Search over share of Si replaced by Ge for a target density of Si4SnC5 (I-4m2)

For Si4SnC5 (I-4m2), the share of Si replaced by Ge was sought at which the density equalled 5.28 g/cm³ to within 0.09 g/cm³. The density was calculated with MACE-MPA-0 using MACE. The calculations were restricted to 0, 25, 62.5, 87.5 and 100 %, and no other settings were available.

The initial setting was 25 %, for which 4.67 g/cm³ was obtained. The value was below the target. To establish the direction of change, a second run was made at 0 %, and it gave 4.18 g/cm³. A linear estimate from the last two runs placed the target near 56 %. The run was made at the closest available setting, 62.5 %, and gave 5.34 g/cm³. The run at 62.5 % gave 5.34 g/cm³, which met the target of 5.28 g/cm³, so the search concluded after three runs.